### Finding the right mean nearest-neighbour distance among crystals of space group Amm2

We have 11 crystals of space group Amm2 to choose from. We want one with a mean nearest-neighbour distance of 2.7876 Å, give or take 0.0200 Å. Each candidate is calculated in turn with PBEsol in GPAW 26.7.0. Each candidate comes with a known mean atomic mass, listed here:

| candidate | mean atomic mass (u) |
|---|---|
| KNbS3 | 45.6 |
| SiPbH8 | 24.3 |
| Zr2TeSe | 97.3 |
| ScTaPb2 | 160.1 |
| K2PtI3Br | 104.8 |
| In2Cu3Sn | 89.8 |
| Ti5Ag3 | 70.4 |
| BaCdPb2 | 166.0 |
| VMoSi3Ge | 50.6 |
| Si15Ge | 30.9 |
| Ti2NiPd3Ge3 | 76.8 |

Earlier results for crystals of space group Amm2 link the two properties: a higher mean atomic mass mostly comes with a larger mean nearest-neighbour distance. This holds for crystals of space group Amm2, and we use it to guide the choice. We start with KNbS3. The result is 2.4745 Å. The result is too low. We move to a higher mean atomic mass and take Ti5Ag3 (70.4 u). It gives 2.7415 Å. A straight line through the last two results puts the target at a mean atomic mass of about 74.7 u. Of the crystals left, Ti2NiPd3Ge3 comes nearest, at 76.8 u. It gives 2.5230 Å. The result for Ti2NiPd3Ge3 moved away from the target. That goes against the rule of thumb. So the mean atomic mass is not all that counts. The search goes on. We are below the target. So we look for a higher mean atomic mass. Zr2TeSe, at 97.3 u, gives 2.7643 Å. Draw a straight line through the last two results. It reaches the target near a mean atomic mass of 99.3 u. The closest remaining candidate is K2PtI3Br (104.8 u), and it gives 2.7849 Å. That is close enough to 2.7876 Å. This crystal is the one we wanted.